The target is a formation energy of -2.90 eV/atom ± 0.10 eV/atom. Among 15 crystals that contain potassium, candidates are calculated one by one using r2SCAN (VASP). The mean nearest-neighbour distance of the candidates, known from previous calculations, is listed below.

| candidate | mean nearest-neighbour distance (Å) |
|---|---|
| KBe2BH2O3 (R32) | 1.552 |
| KPt2S3 (R-3m) | 2.505 |
| KNi2Se2 (I4/mmm) | 2.563 |
| KNaBeF4 (P6_3) | 1.798 |
| RbKS3 (Cmc2_1) | 2.544 |
| K2PtF4 (P4/mmm) | 2.212 |
| K2GeBr6 (Fm-3m) | 2.754 |
| KAuS (Cmcm) | 2.617 |
| K2AgP (Cmcm) | 2.894 |
| KYZr2O6 (P4/mmm) | 2.205 |
| K4CdP2 (R-3m) | 2.916 |
| KGaO2 (R-3m) | 2.194 |
| KBaGeO3F (P-6m2) | 2.093 |
| KScZr2O6 (Pmm2) | 2.099 |
| KNaTa2O6 (R3) | 2.045 |

The selection is guided by earlier results for crystals that contain potassium: in these, mean nearest-neighbour distance and formation energy mostly increase together. For KAuS, the first candidate, the calculated formation energy is -0.89 eV/atom. The next candidate, KNaBeF4, has a smaller mean nearest-neighbour distance of 1.798 Å, chosen because the last result was too high. Its result is -3.26 eV/atom. The last two points, taken as linear, give a mean nearest-neighbour distance of about 1.922 Å for the target. The nearest remaining candidate, KNaTa2O6 with 2.045 Å, gives -2.88 eV/atom. The crystal therefore matches the target of -2.90 eV/atom within tolerance, after three runs.